## Finding the pressure that gives Zn3SeS2 (P6_3mc) a target change in volume per atom

The aim here is to find the pressure at which Zn3SeS2 (P6_3mc) has a change in volume per atom of −5.46 %, within 0.20 %, using Stillinger-Weber calculations in LAMMPS. Only the settings 2, 4, 6 and 8 GPa are available for runs in this workflow.

A first calculation at 2 GPa returns −2.18 %.

The first run used a setting at the end of the available range, and its result was too high. Only settings on one side therefore remain, and the next to try is 6 GPa, which gives −5.56 %.

With this value inside the tolerance, the workflow finishes.

Between the runs made, the value of −5.46 % itself would be reached at approximately 5.88 GPa.